## Worked exercise: setting the volume per atom of Mg2ZnCdO4 (P4/mmm) through the biaxial strain in the (110) plane

For Mg2ZnCdO4 (P4/mmm), the question was which biaxial strain in the (110) plane would bring the volume per atom to 10.79 Å³, within 0.03 Å³. Runs with PBEsol in GPAW were made to settle it. Runs could be carried out only at -2, -1, 0, +1 and +2 %, so the search was restricted to these settings.

We began at +2 % and obtained 10.88 Å³. The result so far was too high. Since stretching a crystal usually gives it more volume, the next run used +1 %, which gave 10.74 Å³. The search stopped at the neighbouring settings +1 % and +2 %. Their results enclosed the target of 10.79 Å³, yet neither came within the tolerance. Of the two, +1 % came closer, giving 10.74 Å³. Interpolating in a straight line gave an estimate of about +1.4 %.